Which pressure brings the lattice parameter c of TiWN2 (R-3m) to 14.682 Å, give or take 0.010 Å? Runs with PET-OMAD-S in UPET settle it. The available runs cover 0, 4, 8 and 16 GPa and nothing in between.

We start at 0 GPa and obtain 14.750 Å.

So far the result is too high, and pressure usually shortens the lattice parameters. That points the search toward 4 GPa, where the value becomes 14.687 Å.

With the target reached within the tolerance, no further runs are needed. In total the search took two runs.